At what biaxial strain in the (001) plane does the strain normal to the plane of VF2 (rutile) come to 0.26 %, within 0.06 %? To answer this, we carried out MACE-MPA-0 calculations with MACE. The setting can take only the values -1, -0.5, +0.5 and +1 %, and no other values were available for the calculations.

We started at -1 %, which gives 0.59 %. Our value is too high. We know that a crystal that is stretched in a plane usually gets thinner across it, so the next setting to try is +0.5 %, and it yields -0.28 %. A straight line through the last two runs reaches the target at about -0.43 %. The nearest available setting is -0.5 %, which gives 0.29 %. With 0.29 % at -0.5 %, the target is met, after three runs.

All of the runs described in this section are summarized below, in the sequence in which they were performed.

```
strain (%)  normal strain (%)
-1                       0.59
0.5                     -0.28
-0.5                     0.29
```